To find which of 11 crystals of space group Cm has a band gap of 2.5 eV, within 0.1 eV, we run RPBE calculations in GPAW 26.7.0 on one candidate at a time. The crystal structures were relaxed beforehand with another method, PBEsol.

For guidance we use the mean atomic mass, which is known for all candidates:

| candidate | mean atomic mass (u) |
|---|---|
| ScGa2InO6 | 39.52 |
| ZnCdHg4S6 | 97.71 |
| Cs3Rb5O4 | 74.17 |
| In2GeSnO7 | 48.45 |
| Mg3Hg3Se2S4 | 80.07 |
| ZnCdHg4Se6 | 121.16 |
| AlGa3O6 | 33.21 |
| Al6Sb3As2P | 59.00 |
| Ta3VSe10 | 98.82 |
| ZnCdHg4Te6 | 145.48 |
| Al2In4Sb2AsP3 | 77.05 |

Earlier results show a rule for crystals of space group Cm: if the mean atomic mass is higher, the band gap is mostly smaller. The choice follows this rule.

Candidate one is Al6Sb3As2P, and its band gap is 0.6 eV. This lies below the target. A crystal with a lower mean atomic mass comes next, namely ScGa2InO6 (39.52 u), and the result is 2.5 eV. This is the crystal we were looking for.